In this part we want to find the pressure at which the volume per atom of Si2GeO6 (C222) reaches 13.45 Å³, within 0.20 Å³. To answer this we ran calculations with PBEsol in Quantum ESPRESSO. The calculations could be done at 0, 5, 10 and 20 GPa only.

At 0 GPa, the result is 14.65 Å³. So far the value is too high. We know that pressure lowers the volume per atom, so the next step was 10 GPa, which gave 13.47 Å³. That is within the tolerance, so the search stops here.